# A target formation energy among crystals that contain aluminium

The question is which of 11 crystals that contain aluminium has a formation energy of -0.46 eV/atom, within 0.05 eV/atom. The formation energy is calculated with PBE in SIESTA, one candidate at a time.

The table below lists the mean nearest-neighbour distance of each candidate. These values come from earlier calculations.

| candidate | structure | mean nearest-neighbour distance (Å) |
|---|---|---|
| Al3Cu | P-3m1 | 2.68 |
| Al3Ga2In2Sb7 | I-4m2 | 2.74 |
| Hf3Ti3Al2Pt | Amm2 | 2.76 |
| AlAuS2 | C2/m | 2.47 |
| AlIn5SbAs3PN | P1 | 2.41 |
| AlAuO2 | P6_3/mmc | 2.00 |
| TaAl3 | I4/mmm | 2.73 |
| Al4SbAs3 | Amm2 | 2.52 |
| AlCd7 | P4/mmm | 3.10 |
| Cr3Al2WC2 | P3m1 | 2.17 |
| ScAl2InN4 | Pm | 1.96 |

For crystals that contain aluminium, earlier data link mean nearest-neighbour distance and formation energy. A larger mean nearest-neighbour distance mostly comes with a higher formation energy. The search follows this link. Candidate one is Al3Ga2In2Sb7. Its calculated formation energy is -0.16 eV/atom. This is too high. So a crystal with a smaller mean nearest-neighbour distance is next: Al4SbAs3, with 2.52 Å. It gives -0.39 eV/atom. The linear estimate for the mean nearest-neighbour distance is about 2.45 Å. Of the remaining crystals, AlAuS2 is closest, at 2.47 Å. The value is -0.48 eV/atom. The search ends with AlAuS2, at -0.48 eV/atom. It took three runs.